### The minimum direct gap of AlGa3P4 (Pmm2) as a function of strain along [001] under uniaxial stress: work so far

For AlGa3P4 (Pmm2), the task is to tune the strain along [001] under uniaxial stress until the minimum direct gap is 1.410 eV, within 0.010 eV. Each setting is calculated with PBE in VASP. The available settings are -3, -2, -1 and 0 %, and any answer must come from this list.

The search begins at 0 %, with a result of 1.697 eV. The first run already used the setting at the end of the range, and its value came out too high. Only settings on one side remain, so the next run used -2 %, which gave 1.510 eV. The last two runs define a straight line that crosses the target at about -3.1 %. At -3 %, the closest setting we can use, the result is 1.411 eV. This result is inside the tolerance, so the search is complete.

The following table gives every run from this report, listed in the order in which it was done.

```
strain (%)  minimum direct gap (eV)
0                             1.697
-2                            1.510
-3                            1.411
```